Target: a density of 4.892 g/cm³ for SiGeSn2 (P-4m2), within 0.004 g/cm³, to be reached by adjusting the biaxial strain in the (001) plane. Runs use PET-OMat-S in UPET. Calculations are available at -1.5, -1, -0.5 and 0 % and at no other settings.

A first calculation at 0 % yields 4.839 g/cm³. Current result too low, and stretching a crystal usually lowers its density, so the search moves to -1 %. Result: 4.895 g/cm³. Close enough to 4.892 g/cm³, and the search stops here. Between the runs, exactly 4.892 g/cm³ corresponds to about -0.946 %.